Calculations with PBEsol in VASP 6.6.1 are used to determine the share of Co replaced by Ni at which CoSi2 (fluorite) has a volume per atom of 13.09 Å³, within 0.03 Å³. Runs can be carried out at 0, 25, 50, 75 and 100 %, and at no other settings.

At 75 %, the initial calculation yields 12.80 Å³.

The value is too low. Since one run alone does not indicate the direction, a second calculation follows at 50 %, yielding 12.64 Å³.

The last step went the wrong way, so the next run is made on the other side, at 100 %. The result is 13.09 Å³.

In total three runs were needed, as this result falls within the tolerance.